Tuning the volume per atom of Ge (P6_3/mmc) by pressure

To establish the pressure that gives Ge (P6_3/mmc) a volume per atom of 22.09 Å³, within 0.08 Å³, a series of PBEsol calculations is run in Quantum ESPRESSO. Calculations are available only at 0, 1.5, 3 and 4.5 GPa.

Starting at 0 GPa, the calculation gives 22.78 Å³. Pressure lowers the volume per atom, as is known. As the value so far is too high, the search continues with 1.5 GPa, which produces 22.28 Å³. Since the previous step went the right way but fell short, the next setting lies further on, at 3 GPa. It gives 21.86 Å³. The search ends without a setting that satisfies the tolerance. Settings 1.5 GPa and 3 GPa are neighbours, and the target of 22.09 Å³ lies between their results. Of these, 1.5 GPa comes closest, at 22.28 Å³. Interpolating linearly, the target would be reached near 2.2 GPa.